Finding a target maximum zone-centre phonon frequency without LO shift among crystals that contain selenium

Which of 11 crystals that contain selenium has a maximum zone-centre phonon frequency without LO shift of 220.5 cm⁻¹, within 7.0 cm⁻¹? We calculate the maximum zone-centre phonon frequency without LO shift with PBEsol in the unnamed code, one candidate at a time. Earlier calculations give the mean nearest-neighbour distance of each candidate:

| candidate | mean nearest-neighbour distance (Å) |
|---|---|
| Zn2Cd4SeS5 (P3m1) | 2.438 |
| Ca3PbSe4 (Pmmm) | 2.945 |
| LaNbSe4 (I4_1/a) | 2.516 |
| CdPd5Se (P4/mmm) | 2.591 |
| Zn4TeSe2S (P3m1) | 2.421 |
| LiAlSe2 (I-42d) | 2.430 |
| SnPb2Se3 (Immm) | 3.002 |
| ZnGaCuSe3 (Cm) | 2.387 |
| Y2Se3 (P-3m1) | 2.821 |
| MgCd5Se3S3 (P3m1) | 2.543 |
| Na2H6SeSO10 (P1) | 1.355 |

For crystals that contain selenium, earlier results link a larger mean nearest-neighbour distance to a lower maximum zone-centre phonon frequency without LO shift in most cases. The search uses this to pick candidates. For MgCd5Se3S3, the first candidate, the calculation gives 360.2 cm⁻¹. The result exceeds the target. We move to a larger mean nearest-neighbour distance and pick CdPd5Se (2.591 Å), which gives 219.9 cm⁻¹. The result matches the target of 220.5 cm⁻¹ within the tolerance. This is the crystal the search looks for.